### Selecting among crystals that contain nickel by shear modulus

Among 14 crystals that contain nickel, one with a shear modulus of 73.37 GPa, within 1.00 GPa, is wanted. Calculations with EAM in LAMMPS 22 Jul 2025 treat one candidate at a time.

The following table gives the mean nearest-neighbour distance of the candidates. The values come from earlier calculations.

\begin{tabular}{lrr}
\hline
candidate & structure & mean nearest-neighbour distance (Å) \\
\hline
Co3Ni4Pd8Pt & R3m & 2.6032 \\
Ti4CoNiCu2 & P4mm & 2.5819 \\
Al5CoNi4 & P4/m & 2.4405 \\
Co3Ni4Cu & P4mm & 2.4932 \\
Fe2Co3Ni3 & P-4m2 & 2.5087 \\
Co3Ni4Pd & P2/m & 2.4960 \\
Co2NiPd & P-6m2 & 2.5142 \\
CoNiCu2 & R-3m & 2.5198 \\
NiAuPdPt & Cm & 2.6926 \\
CoNiPt2 & P2/m & 2.6033 \\
FeNiPd2 & P2/m & 2.6407 \\
NiCu6Pt & P4/mmm & 2.5260 \\
Co3Ni3Pt & R3m & 2.4951 \\
Co5Ni2Pt3 & P3m1 & 2.5188 \\
\hline
\end{tabular}

Among crystals that contain nickel, a larger mean nearest-neighbour distance has in earlier results mostly gone together with a lower shear modulus. The search draws on this tendency. The search starts with FeNiPd2. The result is 50.20 GPa. Too low a result points to a crystal with a smaller mean nearest-neighbour distance. The choice is Co3Ni4Cu, with 2.4932 Å. It yields 73.90 GPa. This lies within the tolerance. This crystal is the one that was sought.